Task: find the number of layers at which the minimum direct gap of InS (P6_3/mmc) reaches 1.5 eV, within 0.1 eV. Calculations with PBE+D3(BJ) in VASP answer this. At 1, 2, 3 and 4 layers a run is possible, and at no other setting.

The first run, at 1 layer, gives 2.0 eV. Already at an end of the range, the first run gave a value that is too high. That leaves settings on one side only. Next is 2 layers, which gives 1.5 eV. Close enough to 1.5 eV. The search stops after two runs.